## A search among crystals of space group Cm for a given transverse speed of sound

The question is which of 15 crystals of space group Cm has a transverse speed of sound of 1.93 km/s, within 0.08 km/s. The transverse speed of sound is calculated with SevenNet-l3i5+D3(BJ) in SevenNet, one candidate at a time. The candidates and their known mean atomic mass are these:

| candidate | mean atomic mass (u) |
|---|---|
| MgZn3Se4 | 67 |
| Mg2Zn6TeSeS6 | 52 |
| Al3In5As4P4 | 67 |
| Al3InO6 | 29 |
| AlGaIn2O6 | 42 |
| SnSiO3 | 39 |
| Sc3AlInN5 | 35 |
| Sc3AlGa2N6 | 32 |
| Mg7ZnTeSeS6 | 40 |
| Mg4TeSe3 | 58 |
| Mg8TeSeS6 | 37 |
| HfZn2SnO6 | 52 |
| AlInSe3 | 76 |
| KPH2SeO3 | 25 |
| Hg3BiSbS2Cl8 | 85 |

For crystals of space group Cm, earlier results show that a higher mean atomic mass mostly goes with a lower transverse speed of sound, and this guides the choice. The first candidate is HfZn2SnO6, with a transverse speed of sound of 2.54 km/s. Too high. Moving to a higher mean atomic mass, the next candidate is MgZn3Se4 (67 u), which gives 1.92 km/s. This crystal is therefore the one sought, found after two runs.